### Finding the share of Mo replaced by Fe that gives MoC (WC type) a wanted lattice parameter a

The aim is to find the share of Mo replaced by Fe at which MoC (WC type) has a lattice parameter a of 2.868 Å, to within 0.003 Å. Runs are made with PBEsol in GPAW. The available settings are 0, 5.56, 12.5 and 25 %. Runs at other values are not possible.

Run 1 is at 5.56 %. It gives 2.880 Å. This is too high, and one run does not show which way to go, so a second run is made at 25 %. It gives 2.837 Å. A straight line through the last two runs reaches the target at about 11.0 %. The nearest available setting is 12.5 %, which gives 2.869 Å. With 2.869 Å at 12.5 %, the target is met. In total three runs were made.